This entry finds the biaxial strain in the (010) plane at which the band gap of Ba3B2As4 (P2_12_12_1) reaches 1.44 eV, within 0.02 eV. Calculations with PBEsol in GPAW supply each value. Only the settings -2, -1, 0, +1 and +2 % are available for this search.

A first run at 0 % returns 1.30 eV.

That falls short of the target. To learn which way to go, a second run at +1 % follows and returns 1.38 eV.

A straight line through the last two runs reaches the target at about +1.8 %. The nearest available setting is +2 %, and it gives 1.44 eV.

This meets the target: +2 % gives 1.44 eV, after three runs.